The aim is to find the share of Cu replaced by Co at which Cu (fcc) has a lattice parameter a of 3.6391 Å, to within 0.0060 Å. Calculations use MACE-MPA-0 in MACE. Runs are possible only at 0, 25, 75 and 100 %.

First run: 75 %, giving 3.5492 Å.

The value is too low, and the direction is not yet known. A run at 25 % gives 3.6054 Å.

That moved toward the target but fell short. At 0 %, further on, the result is 3.6399 Å.

The result meets the target of 3.6391 Å within the tolerance. The search ends after three runs.

By interpolation, a value of exactly 3.6391 Å corresponds to about 0.6 %.